## Finding the biaxial strain in the (0001) plane that gives HfTiS4 (P-3m1) a chosen in-plane stress

In this part I wanted to find out at which biaxial strain in the (0001) plane the in-plane stress of HfTiS4 (P-3m1) reaches -3.2 GPa, within 0.3 GPa. To answer this I ran calculations with PET-OMat-S+D3(BJ) in UPET 0.3.1. The settings available to me were -2, -1, +1 and +2 %, and no others.

At -1 %, where I began, the value came out as -1.6 GPa.

The value so far was too high. Since more stretching needs more tensile stress, I moved to -2 %, which gave -3.2 GPa. Since this lies within the tolerance, I took it as the final result and stopped.